To find the biaxial strain in the (11-20) plane at which ZnTe (wurtzite) has a maximum zone-centre phonon frequency without LO shift of 199.98 cm⁻¹ (within 0.40 cm⁻¹), I ran a series of PBEsol+D3(BJ) calculations with SIESTA. We can run the calculation at 0, +1, +2 and +3 % and at no other setting.

Starting at 0 %, the calculation yields 200.95 cm⁻¹. The first run used the setting at the very end of the range, and its result was too high, so the search continued with the settings on the only side left, beginning with +1 %. It gave 198.73 cm⁻¹. The search ends without a match. Between 0 % and +1 %, two adjacent settings, the result passes through 199.98 cm⁻¹, but neither falls within the tolerance. The nearer of the two is 0 %, giving 200.95 cm⁻¹, and a linear estimate places the target near +0.4 %.